This search asks which of 8 crystals that contain arsenic has a minimum direct gap of 1.515 eV, within 0.040 eV. We calculate the minimum direct gap with HSE06 in the unnamed code, one candidate at a time.

Each candidate already has a formation energy from earlier calculations. The table collects these values.

| candidate | structure | formation energy (eV/atom) |
|---|---|---|
| In2BAsP2 | Cm | -0.10 |
| In6SbAsP4 | C222 | -0.30 |
| Ga4SbAs3 | Cm | -0.37 |
| GaIn2AsP2 | Cm | -0.38 |
| AlIn2AsP2 | Cm | -0.45 |
| In4AsP3 | R3m | -0.34 |
| Al6SbAsP4 | C222 | -0.61 |
| Ga6SbAsP4 | C222 | -0.43 |

This trend holds for crystals that contain arsenic in earlier results: as the formation energy gets higher, the minimum direct gap mostly gets smaller. It guides which candidate comes next. GaIn2AsP2 comes first and gives a minimum direct gap of 1.198 eV. That is too low, so the next candidate has a lower formation energy: AlIn2AsP2, at -0.45 eV/atom. It gives 1.706 eV. A straight line through the last two results puts the target at a formation energy of about -0.42 eV/atom. Among the remaining candidates, Ga6SbAsP4 comes nearest (-0.43 eV/atom), and it gives 1.523 eV. This crystal reaches the target of 1.515 eV within the tolerance, and the search stops.